**Adjusting the band gap of SiGe7 (Cm) by varying the strain along [100] under uniaxial stress**

Target: a band gap of 0.34 eV for SiGe7 (Cm), within 0.01 eV, reached by adjusting the strain along [100] under uniaxial stress. Method: LDA, in CP2K 2026.2. Calculations are available only at the following settings: 0, +0.75, +1.5 and +2.25 %.

At 0 %, the starting point, the calculation gives 0.39 eV. The value obtained at the extreme setting used first is too high. This leaves only the settings on one side to be examined, beginning with +0.75 %, for which the calculation gives 0.33 eV. The result lies close enough to the target of 0.34 eV, and the search stops after two runs. Interpolation between the calculated points suggests that 0.34 eV is met exactly at about +0.625 %.